The candidates are 10 crystals of space group Fm-3m. The goal is a density of 12.52 g/cm³, within 0.60 g/cm³. We calculate the density of one candidate after another, with PET-OMat-S in UPET 0.3.1.

The table below gives the known mean atomic mass of each candidate.

```
candidate,mean atomic mass (u)
SrLaNi2S6,53.6
Na2LiMnF6,22.2
Au7Pd,185.7
Sr2CrFeSe6,75.7
HfB12,23.7
Os3Si,149.7
Al7Cu,31.6
BaSrMn2O6,43.1
Ni3Au,93.3
Al7Ga,32.3
```

We choose by mean atomic mass. For crystals of space group Fm-3m, a higher mean atomic mass has mostly gone with a higher density.

SrLaNi2S6 is calculated first. Its density is 4.69 g/cm³. That is too low. So a crystal with a higher mean atomic mass is next: Os3Si, with 149.7 u. It gives 17.51 g/cm³. A straight line through the last two results puts the target at a mean atomic mass of about 112.3 u. Of those left, Ni3Au comes nearest, with 93.3 u. It gives 12.26 g/cm³. This crystal matches the target. The search ends.